**Finding the strain along [010] under uniaxial stress that gives MgSiAs2O8 (Amm2) a desired band gap**

The question addressed here is at which strain along [010] under uniaxial stress the band gap of MgSiAs2O8 (Amm2) reaches 3.051 eV, within 0.009 eV, and it is answered by r2SCAN calculations in GPAW 26.7.0. Calculations are available only at -2, -1, 0, +1 and +2 %, so the answer can be given only in terms of these settings.

The search begins at −1 %, where the calculation yields 3.005 eV. This is too low, and a single run does not show in which direction the setting should move, so a second run is made at +1 %, giving 2.914 eV. A linear estimate based on the last two runs puts the target near −2.0 %. Since the closest setting available is −2 %, the run is made there, with a result of 3.048 eV. Since this agrees with the target of 3.051 eV within the tolerance, no further runs are needed.